Adjustment of biaxial strain in the (001) plane to reach a chosen band gap for Ga2O3 (C2/m)

The question addressed here is at which biaxial strain in the (001) plane the band gap of Ga2O3 (C2/m) equals 2.39 eV to within 0.02 eV. Calculations with PBEsol in the unnamed code are used to answer it. The available runs are restricted to the settings -2, -1, 0, +1 and +2 %.

At 0 %, the first run yields 2.22 eV. The result lies below the target. To establish the direction, a second calculation is carried out at -1 %, which yields 2.31 eV. Drawing a straight line through the two most recent results gives about -1.9 % for the target. The run at -2 %, the nearest available setting, gives 2.39 eV. This lies within the tolerance, and the search is complete after three runs.